This section describes a search among 16 crystals of space group P4/mmm for an electronic permittivity of 3.9, within a tolerance of 0.2. Each candidate was calculated in turn with PBE as implemented in VASP. Earlier calculations give the minimum direct gap of every candidate. These values are collected in the table below.

| candidate | minimum direct gap (eV) |
|---|---|
| CsRbCl2 | 4.9 |
| LiAgBrCl | 3.2 |
| BaMgF4 | 5.4 |
| Zr2SnPbO6 | 2.1 |
| Ba2TaGaO6 | 1.8 |
| NaLaTi2O6 | 2.2 |
| HfAl2PbO6 | 3.0 |
| BaSrF4 | 6.5 |
| Rb2IBr | 3.4 |
| KLaTi2O6 | 2.0 |
| LiLaTi2O6 | 2.2 |
| LiAgCl2 | 3.5 |
| RbKH2 | 2.9 |
| Ca6BiPCl6 | 1.7 |
| HfAl2SnO6 | 2.2 |
| CaCdF4 | 4.2 |

Among crystals of space group P4/mmm, a larger minimum direct gap mostly goes with a lower electronic permittivity, according to earlier results. This guides which candidate to try next.

1. For the first candidate, CsRbCl2, the calculation yields an electronic permittivity of 2.7.
2. This is below the target, so we turned to LiAgCl2, whose minimum direct gap of 3.5 eV is smaller. Its result is 3.9.

This crystal therefore meets the requirement, and no further candidates need to be calculated.